Among 13 crystals that contain tantalum, we look for one whose formation energy equals -2.6165 eV/atom within 0.1000 eV/atom. Quantum ESPRESSO calculates the formation energy at the PBEsol level for one candidate at a time. Earlier calculations give the mean nearest-neighbour distance of each candidate, as listed below.

```
candidate            mean nearest-neighbour distance (Å)
TaAl3 (P4/mmm)                                     2.780
Ba2TaAlO6 (Fm-3m)                                  2.139
TaNbCN (P-6m2)                                     2.214
Ta6CN2 (C2/m)                                      2.159
TaNb3O8 (Cmmm)                                     2.009
HfTa2NbN4 (Pmm2)                                   2.210
TaNbO5 (Pmc2_1)                                    1.856
LaTaZn2N4 (I-4m2)                                  2.153
Ba2TaBiO6 (P2_1/c)                                 2.183
Ta2Sn2Pb4O13 (Imm2)                                2.066
TaNbW2 (P4/mmm)                                    2.775
ZrTa2CrW2 (C2/m)                                   2.698
TaNbO4 (Cmmm)                                      2.011
```

For crystals that contain tantalum, earlier results link a larger mean nearest-neighbour distance to a higher formation energy in most cases, and the search follows this trend.

The first candidate is HfTa2NbN4, with a formation energy of -1.4094 eV/atom. Too high. The next choice is TaNbO5, with a smaller mean nearest-neighbour distance of 1.856 Å, and it returns -2.7231 eV/atom. That is too low, so the next candidate has a larger mean nearest-neighbour distance: TaNbO4, at 2.011 Å. It gives -2.6485 eV/atom. That result matches the target within the tolerance, and this crystal is the one the search looks for.